For AlBN2 (Amm2), runs with rev-vdW-DF2 in VASP were used to locate the pressure that gives a lattice parameter b of 5.97 Å ± 0.02 Å. The search is restricted to the computed settings, namely 0, 1, 2 and 4 GPa.

At 0 GPa, the initial calculation yields 6.12 Å. As pressure usually shortens the lattice parameters, and the value obtained so far was too high, the search continued with 1 GPa. The result was 5.96 Å. With this result the target of 5.97 Å is met within the tolerance, and the search ends. By interpolation between runs, the setting for exactly 5.97 Å is about 0.94 GPa.